For KTaO3 (cubic perovskite), runs with PBE in CP2K were used to locate the pressure that gives a band gap of 2.299 eV ± 0.007 eV. Before the present calculations, each structure was relaxed with PBEsol. Calculations are available only at the following settings: 0, 5, 10, 15 and 20 GPa.

At 0 GPa, the initial calculation yields 2.147 eV. A value that is too low at the outermost setting leaves only one direction open. This was the outcome of the first run, and the search continued with 5 GPa, which gave 2.198 eV. From the last two points, a linear estimate puts the target at roughly 14.9 GPa. The nearest setting is 15 GPa, where the result is 2.284 eV. The change was in the correct direction but too small, so the search continues to 20 GPa, which gives 2.321 eV. For this entry no available setting is accepted. The target, 2.299 eV, falls between the results at 15 GPa and 20 GPa, two neighbouring settings, and neither is within the tolerance. The closest value, 2.284 eV, comes from 15 GPa. On a straight line between the two results the target corresponds to about 17.0 GPa.